I search for the thickness of a hydrogen-capped film with (110) faces that gives SiGe (zinc blende) a band gap of 0.832 eV (tolerance 0.040 eV), calculating with LDA in GPAW. I did not relax the structures with the method used for these numbers. They were relaxed with PBE first. The settings available to me are 4, 7.9, 11.9 and 15.8 Å, and no others.

I start at 11.9 Å, which gives 0.918 eV. Too high, and the direction is unknown after one run. Second run at 4 Å: 2.062 eV. That went the wrong way, so I try 15.8 Å, on the other side. It gives 0.812 eV. The result matches the target of 0.832 eV closely enough, so I end the search.

The table below gives every run in the order it was made.

| thickness (Å) | band gap (eV) |
|---|---|
| 11.9 | 0.918 |
| 4 | 2.062 |
| 15.8 | 0.812 |